# Finding the pressure that gives MoC (P6_3/mmc) a chosen mean nearest-neighbour distance

Here is our question. At which pressure does the mean nearest-neighbour distance of MoC (P6_3/mmc) reach 2.186 Å, within 0.001 Å? We answer it with PET-OMat-S calculations in UPET 0.3.1. Keep in mind that only a few settings are available. They are 0, 4, 8 and 12 GPa.

Let us start with 8 GPa. The result is 2.179 Å.

The current value is too low. Here the physics helps, since pressure usually brings the atoms closer together. The next setting is therefore 4 GPa. It gives 2.186 Å.

We have hit the target within the tolerance. The search is over.